## A search of crystals that contain phosphorus by effective hole mass

Among 10 crystals that contain phosphorus, I searched for one with an effective hole mass of 0.088 mₑ, within 0.008 mₑ. The calculations used mBJ in VASP, one candidate per run. I took structures that had already been relaxed with PBE. Each candidate's band gap is known from earlier calculations, as follows:

| candidate | band gap (eV) |
|---|---|
| B6As2PN3 (P31m) | 0.7 |
| AlBP2 (Pm) | 1.4 |
| Al3As2P (I-4m2) | 2.2 |
| MgSiP2 (I-42d) | 2.2 |
| AlGa2AsP2 (P3m1) | 2.2 |
| Al4As3P (I-42m) | 2.1 |
| In4AsP3 (Cc) | 1.1 |
| In6P5N (C222) | 0.8 |
| In2SbP (Cm) | 0.3 |
| AlIn5P6 (Pm) | 1.7 |

For crystals that contain phosphorus, earlier results link the two properties. Those with a larger band gap mostly have a larger effective hole mass. I picked candidates on that basis. Al4As3P came first. Its effective hole mass is 0.332 mₑ. The result is above the target. I moved to a crystal with a smaller band gap, B6As2PN3 with 0.7 eV. It comes out at 0.327 mₑ. The value is too high. Next came In2SbP, with a smaller band gap of 0.3 eV. That gives 0.089 mₑ. This is the one. The search among the crystals stops here.